We look for a net spin moment per atom of 1.5 μB, to within 0.1 μB, among 12 films with (001) faces that contain nickel, calculating the candidates one by one with PBE in Quantum ESPRESSO 7.5. The table below gives the mean nearest-neighbour distance for each candidate, as obtained in earlier calculations.

| candidate | crystal structure | film | mean nearest-neighbour distance (Å) |
|---|---|---|---|
| FeCoNi(001) | – | 12 Å, Fe at the surface | 2.442 |
| Fe3Ni2(001) | Immm | 20.0 Å | 2.458 |
| Ni2Pt3(001) | – | 10 Å, Ni at the surface | 2.596 |
| Ni3Pt(001) | C2/c | 5.5 Å | 2.487 |
| Ni2Ag3(001) | – | 10 Å, Ni at the surface | 2.703 |
| FeCo2Ni2Ru(001) | – | 12 Å, Ru at the surface | 2.450 |
| Fe2NiO3(001) | I4/mmm | 6.5 Å | 2.081 |
| V3Ni2Pt4(001) | – | 13 Å, Ni at the surface | 2.611 |
| FeCo2Ni2Pd(001) | – | 12 Å, Pd at the surface | 2.444 |
| Ni2Cu3(001) | – | 13 Å, Ni at the surface | 2.464 |
| Fe2Ni3(001) | Immm | 19.0 Å | 2.478 |
| Ni3Pd2(001) | Immm | 13.5 Å | 2.498 |

Earlier results for films with (001) faces that contain nickel show that those with a larger mean nearest-neighbour distance mostly have a smaller net spin moment per atom, and we use this to guide the choice.

Starting with FeCoNi(001), we get 1.7 μB. Too high, so we move to a larger mean nearest-neighbour distance and try Ni3Pt(001) (2.487 Å). Its result is 0.7 μB. A straight line through the last two results puts the target at a mean nearest-neighbour distance of about 2.451 Å. Of the candidates left, FeCo2Ni2Ru(001) comes nearest (2.450 Å), and it gives 1.4 μB. This crystal meets the target of 1.5 μB within the tolerance, which ends the search after three runs.